Which of the crystals that contain oxygen has the wanted electronic permittivity

Goal: among 9 crystals that contain oxygen, find one whose electronic permittivity is 5.466 within 0.100. Method: PBEsol calculations in the unnamed code, one candidate after another. The following table gives the minimum direct gap of the candidates, taken from earlier calculations.

```
candidate,structure,minimum direct gap (eV)
ScAlO3,R-3c,3.999
SiPbO3,cubic perovskite,3.100
La3NbO7,Cmcm,3.046
K2TaNbO6,P4/mmm,1.971
LuScB2O6,R-3,4.488
LuAlO3,R-3c,5.083
TiO2,rutile,1.869
ZnAlGaO4,R3m,1.900
TiO2,I4_1/amd,2.442
```

Among crystals that contain oxygen, a larger minimum direct gap mostly goes with a lower electronic permittivity, as earlier results show. We use this to choose among the candidates.

The first calculation is for LuAlO3 and gives 4.268. To raise the result, we choose a smaller minimum direct gap. The candidate ScAlO3 (3.999 eV) gives 4.603. The value is short of the target, so a crystal with a smaller minimum direct gap comes next. For SiPbO3, with 3.100 eV, the result is 6.043. No crystal was found. To see why the search stops, compare two facts. First, the results so far and the search rule require a minimum direct gap between 3.100 eV and 3.999 eV. Second, none of the candidates not yet tried lies in that range. The result nearest to the range was 6.043, for SiPbO3.